## Search for the biaxial strain in the (001) plane that gives KN3 (I4/mcm) a target density of states near the Fermi level

The question is at which biaxial strain in the (001) plane the density of states near the Fermi level of KN3 (I4/mcm) reaches 2.068 states/eV per atom, within 0.005 states/eV per atom. Calculations with r2SCAN in VASP answer it. Only the settings -1, 0, +1 and +2 % are available for runs.

The search starts at 0 %. The result is 2.005 states/eV per atom. This value is too low. One run does not show which way to go. A second run is therefore made at +1 %. It gives 2.038 states/eV per atom.

By a straight line through the last two points, the target lies near +1.9 %. +2 % is the nearest setting available. It yields 2.070 states/eV per atom. The target of 2.068 states/eV per atom is met within the tolerance. The search stops here.